# Setting the strain normal to the plane of Se (P3_121) by adjustment of biaxial strain in the (0001) plane

The objective is a strain normal to the plane of 0.7 % for Se (P3_121), to within 0.1 %, by adjusting the biaxial strain in the (0001) plane. Each run is a revPBE+D3(BJ) calculation in CP2K. Calculations are available only at the following settings: -2.4, -1.2, +1.2 and +2.4 %.

At −2.4 %, the initial run gives 1.4 %.

At this stage the result is too high. It is known that a crystal that is stretched in a plane usually gets thinner across it. The search therefore moves to +1.2 %, where the value is −0.7 %.

A linear estimate from the last two runs places the target near −1.2 %. The run is therefore made at −1.2 %, the closest available setting, and gives 0.7 %.

The result agrees with the target of 0.7 % within the tolerance, so no further runs are needed.